**Biaxial strain in the (0001) plane needed to reach a target band gap for Ga4Se3S (P3m1)**

Goal: find the biaxial strain in the (0001) plane at which Ga4Se3S (P3m1) has a band gap of 1.27 eV within 0.05 eV, using r2SCAN+D3(BJ) calculations in GPAW. All crystal structures had been relaxed with PBE+D3(BJ) before these calculations. Sampling is restricted to -2, -1, 0, +1 and +2 %, with nothing in between.

A first calculation at 0 % returns 1.36 eV. With the value above target and no direction yet known, a run at +2 % follows and yields 0.90 eV. Between 0 % and +2 % the target is crossed. A run at +1 %, in between, gives 1.12 eV. The search ends without a match. Results for 0 % and +1 %, which are neighbours among the available settings, lie on either side of 1.27 eV, yet both fall outside the tolerance. The nearer one is 0 %, with 1.36 eV. Linear interpolation puts the target at roughly +0.4 %.